For BaTiO3 (cubic perovskite), I determine with revPBE calculations in SIESTA the biaxial strain in the (001) plane at which the volume per atom comes to 13.48 Å³ within 0.03 Å³. The settings available to me were -1.6, -0.8, 0, +0.8 and +1.6 %, and I have no results in between.

The initial run at 0 % gives a value of 13.26 Å³. At this point my result was too low. It is known that stretching a crystal usually gives it more volume, so the next setting I chose was +1.6 %, and it yielded 13.53 Å³.

Since the results at 0 % and +1.6 % bracket the target, I choose +0.8 %, between them, and obtain 13.39 Å³. I could not find a setting that reaches 13.48 Å³ within the tolerance. The neighbouring settings +0.8 % and +1.6 % bracket the target, yet both miss it. I report +1.6 % as the closest, at 13.53 Å³, and a straight line between the two results crosses the target at roughly +1.31 %.

For completeness, I list every run in the sequence in which it was carried out.

\begin{tabular}{lr}
\hline
strain (\%) & volume per atom (Å³) \\
\hline
0 & 13.26 \\
1.6 & 13.53 \\
0.8 & 13.39 \\
\hline
\end{tabular}